The aim is to find the biaxial strain in the (010) plane at which the mean nearest-neighbour distance of Ga3Sb2P (Imm2) reaches 2.4226 Å, to within 0.0020 Å. This is answered with r2SCAN calculations in VASP 6.6.1. Calculations can be run only at the following settings: -3.6, -2.4, -1.2 and 0 %.

Starting at -2.4 % yields 2.4363 Å.

It is known that stretching a crystal usually moves its atoms apart. With the present value too high, the search therefore moves to -3.6 %, which returns 2.4238 Å. This falls within tolerance, so the search is complete after two runs.